Using PBE in VASP, I looked for the strain along [100] under uniaxial stress at which the mean nearest-neighbour distance of AlIn3Sb4 (Pm) equals 2.7921 Å to within 0.0008 Å. Only the following settings could be computed: -2, -1, 0, +1 and +2 %.

My first run, at 0 %, gives 2.7942 Å. So far the value was too high. It is well established that stretching a crystal usually moves its atoms apart, so the next setting to try was -2 %, and it gave 2.7843 Å.

The target lies between the results at -2 % and 0 %, so I tried -1 %, which lies between them. It gives 2.7902 Å. Here the search comes up empty. The results for -1 % and 0 %, two neighbouring settings, lie on either side of the target of 2.7921 Å, but both fall outside the tolerance. -1 % is the closer, giving 2.7902 Å, and a straight line between the two reaches the target near -0.5 %.